Finding the pressure that gives Zr3HfO8 (R-3m) its wanted mean nearest-neighbour distance

At which pressure does the mean nearest-neighbour distance of Zr3HfO8 (R-3m) reach 2.134 Å, within 0.002 Å? Calculations with PBEsol in VASP answer this. The available runs use 0, 5, 10 and 20 GPa, and nothing lies in between.

At 0 GPa, the first calculation yields 2.183 Å. The current result is too high. Since pressure usually brings the atoms closer together, the next run moves to 10 GPa, which gives 2.157 Å.

A straight line through the last two runs reaches the target at about 18.8 GPa. The nearest available setting is 20 GPa, and it gives 2.135 Å. This meets the target of 2.134 Å within the tolerance, after three runs in total.